This example searches among 10 crystals of four elements. The goal is a volume per atom of 19.58 Å³, within 0.30 Å³. Each run calculates one candidate with PBE+D3(BJ) in the unnamed plane-wave code. Each candidate comes with a known mean atomic mass, shown in the table.

\begin{tabular}{lr}
\hline
candidate & mean atomic mass (u) \\
\hline
Na2AgAsF6 (Fm-3m) & 34 \\
PbHNO4 (P1) & 41 \\
WBrCl3O (P1) & 64 \\
ZnGaSiH (P3m1) & 41 \\
Cu2ZnSnS4 (I-4) & 55 \\
BH8C2N (P-1) & 5 \\
Na2AgAsF6 (I4mm) & 34 \\
AlTlTeO2 (R3m) & 78 \\
BaMgPF (P4/nmm) & 53 \\
SrHfNbO6 (F-43m) & 51 \\
\hline
\end{tabular}

Earlier results for crystals of four elements show that those with a higher mean atomic mass mostly have a larger volume per atom. We use this to choose the next candidate.

Start with BH8C2N. Its volume per atom is 7.95 Å³.

The result lies below the target. So we turn to Cu2ZnSnS4, which has a higher mean atomic mass of 55 u. Its value is 19.62 Å³.

This crystal meets the target of 19.58 Å³. We stop after two runs.